Sought: a crystal among 10 crystals that contain lutetium whose Fermi velocity is 2.97 ×10⁵ m/s, within 0.20 ×10⁵ m/s. The Fermi velocity is obtained with PBEsol in SIESTA, for one candidate at a time.

The volume per atom of each candidate, known from earlier calculations, is listed in the following table.

| candidate | structure | volume per atom (Å³) |
|---|---|---|
| Lu2MgAl | Heusler | 22.38 |
| LuTe | NiAs type | 26.56 |
| BaLu2Zr | P-6m2 | 29.67 |
| LuS | rock salt | 18.75 |
| LuN2 | fluorite | 12.45 |
| LuAu2 | I4/mmm | 19.14 |
| LiLu2Pt | Heusler | 19.49 |
| Lu2C | R-3m | 19.88 |
| BaLu2Ti | P-6m2 | 27.82 |
| Lu2MgIn | Heusler | 23.92 |

Among crystals that contain lutetium, a larger volume per atom has mostly been found together with a lower Fermi velocity in earlier results, and the selection was guided accordingly.

The calculation for the first candidate, LuAu2, yields 7.34 ×10⁵ m/s. A crystal with a larger volume per atom is required, as the last value is too high. BaLu2Ti, whose volume per atom is 27.82 Å³, yields 2.72 ×10⁵ m/s. A straight line through the last two results puts the target at a volume per atom of about 27.35 Å³. Of the remaining candidates, LuTe comes closest (26.56 Å³), and it gives 4.14 ×10⁵ m/s. For the volume per atom, the data obtained so far and the rule guiding the search place the wanted crystal between 26.56 Å³ and 27.82 Å³. No untried candidate is found in this range, and the search is therefore closed without a match. Across three runs, the result nearest to 2.97 ×10⁵ m/s was recorded for BaLu2Ti, at 2.72 ×10⁵ m/s.